The task is to find, among 10 crystals of space group I-4m2, a crystal with a shear modulus of 43 GPa give or take 1 GPa. We work through the candidates one by one, using LDA in CP2K. Earlier calculations provide the mean nearest-neighbour distance of every candidate, as listed here.

```
candidate  mean nearest-neighbour distance (Å)
Ge5Pb                                    2.479
Ga2InAs2P                                2.435
GaIn2Bi2P                                2.644
Al2InP3                                  2.383
GaIn2As2P                                2.496
Al2BAs2P                                 2.239
Zn2CdSeS2                                2.367
In2BSb3                                  2.573
Hg5TeSe4                                 2.656
AlGa2Sb3                                 2.627
```

For crystals of space group I-4m2, earlier results point to an opposite trend: a larger mean nearest-neighbour distance mostly means a lower shear modulus. That trend guides our choice.

We begin with AlGa2Sb3, which gives 34 GPa. We are too low, which points to a crystal with a smaller mean nearest-neighbour distance. With 2.496 Å, GaIn2As2P fits, and it gives 35 GPa. Too low. The next candidate should have a smaller mean nearest-neighbour distance, so we pick Al2InP3, with 2.383 Å, and get 43 GPa. This is the crystal that meets the target, found after three runs.